At which biaxial strain in the (100) plane does the volume per atom of ZnSnO3 (C2/m) reach 12.959 Å³, within 0.010 Å³? Calculations with PBE in VASP answer this. Calculations are available only at the following settings: -0.8, 0, +0.8 and +1.6 %.

A first run at 0 % yields 12.790 Å³. The value so far is too low. Since stretching a crystal usually gives it more volume, the next setting should lie on the side this indicates, so we try +0.8 %. It gives 12.877 Å³.

From a straight line through the two most recent results, the target lies at about +1.55 %. So the next run is at +1.6 %, the nearest available setting. It gives 12.966 Å³. This lies close enough to the target, and we stop here.